# Target formation energy: a search among crystals that contain gallium

Goal: find among 13 crystals that contain gallium one with a formation energy of −2.131 eV/atom within 0.100 eV/atom. Candidates are calculated one after another using PBEsol in Quantum ESPRESSO 7.5. The following table gives the mean nearest-neighbour distance of each candidate. All values come from earlier calculations.

```
candidate           mean nearest-neighbour distance (Å)
Ga2In2AsN3 (Pmm2)                                2.1093
GaCu2IN2 (I-4m2)                                 2.1526
HfGaAu2 (Heusler)                                2.8324
LiGa2AgO4 (P3m1)                                 1.8872
GaPO4 (I-4)                                      1.5917
Ga5As3P2 (Imm2)                                  2.3857
Ga2InTl3C3 (P-62m)                               2.3865
ScAl2Ga3N6 (P3m1)                                1.9352
VGaP (P-62m)                                     2.4485
GaInN2 (Pmc2_1)                                  1.9975
MgScGaO4 (R3m)                                   1.9686
Al7GaP8 (R3m)                                    2.3654
Ga5InP6 (P3m1)                                   2.3705
```

Among crystals that contain gallium, a larger mean nearest-neighbour distance mostly goes with a higher formation energy. This is known from earlier results. The search uses it to pick candidates.

The first candidate is LiGa2AgO4. Its formation energy comes out as −1.422 eV/atom. The result is above the target. GaPO4 has a smaller mean nearest-neighbour distance (1.5917 Å) and is tried next. It gives −2.190 eV/atom. This is the crystal that was looked for. The search ends here.